Picking one of the crystals that contain hafnium by its effective hole mass

The task is to find, among 10 crystals that contain hafnium, a crystal whose effective hole mass is 1.9 mₑ within 0.1 mₑ. The calculations use GLLB-SC in GPAW 26.7.0. They are done one candidate at a time. These calculations use structures that were relaxed with PBE.

For each candidate, earlier calculations provide the minimum direct gap. These values are collected below.

| candidate | minimum direct gap (eV) |
|---|---|
| ZrHf2SiO8 (Cm) | 6.7 |
| HfSnO4 (P-42_1m) | 4.7 |
| HfTi2GeO8 (Imm2) | 3.5 |
| HfTl2As2S6 (P-3) | 3.0 |
| ZrHfO4 (Cmmm) | 6.6 |
| ZrHfSe4 (P-4m2) | 1.1 |
| Hf3SnO8 (P4/mmm) | 3.7 |
| HfSi7C8 (P3m1) | 2.0 |
| HfGePb2N4 (Cm) | 3.8 |
| MgHfAs2 (I-42d) | 2.7 |

Among crystals that contain hafnium, a larger minimum direct gap mostly goes with a larger effective hole mass. Earlier results show this. It guides which candidate to try next. First candidate: ZrHf2SiO8, with an effective hole mass of 3.3 mₑ. Too high. The next choice is HfGePb2N4, whose minimum direct gap is smaller, at 3.8 eV. Its result is 1.0 mₑ. Linear estimate from the last two results: minimum direct gap about 4.9 eV. Closest remaining candidate HfSnO4 (4.7 eV) gives 1.5 mₑ. We are below the target. We pick a crystal with a larger minimum direct gap. That is ZrHfO4, with 6.6 eV, and it gives 2.4 mₑ. The search ends here without a match. From the results so far and the rule that guided the search, the wanted crystal should have a minimum direct gap between 4.7 eV and 6.6 eV. None of the untried candidates has a minimum direct gap in that range. The closest result was that of HfSnO4, at 1.5 mₑ.